For SrAuAs (P6_3/mmc), the biaxial strain in the (10-10) plane is sought that brings the volume per atom to 25.048 Å³, within 0.100 Å³, using PET-OMat-S calculations in UPET. The accessible settings are limited to -3, -1.5, 0, +1.5 and +3 %.

The search starts at +3 %, which gives 26.582 Å³. The value so far is too high. Since stretching a crystal usually gives it more volume, the next run uses 0 %, which gives 25.505 Å³. A straight line through the last two runs reaches the target at about -1.3 %. The nearest available setting, -1.5 %, gives 24.999 Å³. This is within the tolerance, so the search ends.

The runs, in the order performed, are as follows.

```
strain (%)  volume per atom (Å³)
3                         26.582
0                         25.505
-1.5                      24.999
```